Choice of a crystal with a prescribed band gap from crystals that contain lanthanum

The question here is which of 13 crystals that contain lanthanum has a band gap of 1.6 eV, within 0.2 eV. I calculated the band gap for one candidate at a time with LDA in the unnamed code.

Below, each candidate is listed with its mean atomic mass, which is already known.

| candidate | structure | mean atomic mass (u) |
|---|---|---|
| La2O3 | Ia-3 | 65.16 |
| LaAuSb2 | P4/nmm | 144.85 |
| La2O3 | P-3m1 | 65.16 |
| LaTiO2N | Imma | 46.56 |
| LaN | P4/nmm | 76.46 |
| LaNbO4 | I4_1/a | 49.30 |
| LaAlO3 | cubic perovskite | 42.78 |
| La2InNi2 | P4/mbm | 102.01 |
| LaPd3 | Pm-3m | 114.54 |
| LaN | rock salt | 76.46 |
| LaWN3 | P2_1/m | 72.95 |
| LaPd | Cmcm | 122.66 |
| LaOF | P4/nmm | 57.97 |

Earlier results show a tendency among crystals that contain lanthanum: a higher mean atomic mass mostly goes with a smaller band gap. This served as a guide for the choice. I began with LaPd3, which gave 0.0 eV. To bring the value up, I chose LaN (P4/nmm), whose mean atomic mass is lower at 76.46 u. Its result was 1.2 eV. With the result too low, a lower mean atomic mass was called for, and LaWN3 (72.95 u) came next, giving 1.7 eV. This crystal is the one that was sought, and the search ended after three runs.